Which biaxial strain in the (001) plane brings the mean nearest-neighbour distance of Ge2SiN4 (Pm) to 1.8012 Å, within 0.0008 Å? Calculations with PBEsol in VASP 6.6.1 can answer this. Runs are possible at 0, +1, +2 and +3 % and at no other settings.

At 0 %, the calculation gives 1.7853 Å. At this point the result is too low. It is known that stretching a crystal usually moves its atoms apart, so the search moves to +1 %. This gives 1.7913 Å. Linearly, the target would be reached at about +2.7 %. The nearest setting available is +3 %, and it yields 1.8015 Å. This meets the target within the tolerance. The search is complete after three runs.